On the biaxial strain in the (001) plane required for a target density in MnFeB2 (P2_1/m)

Calculations with PBEsol in VASP 6.6.1 serve to establish the biaxial strain in the (001) plane at which MnFeB2 (P2_1/m) attains a density of 6.90 g/cm³, within 0.01 g/cm³. The available runs are restricted to the settings -0.5, 0, +0.5 and +1 %.

At -0.5 %, the first run yields 6.97 g/cm³. As the current value is too high and stretching a crystal usually lowers its density, the search moves to 0 %. The result there is 6.94 g/cm³. A straight line through the last two runs reaches the target at about +0.67 %. The nearest available setting is +0.5 %, which gives 6.90 g/cm³. This lies within the tolerance, and the search is complete after three runs.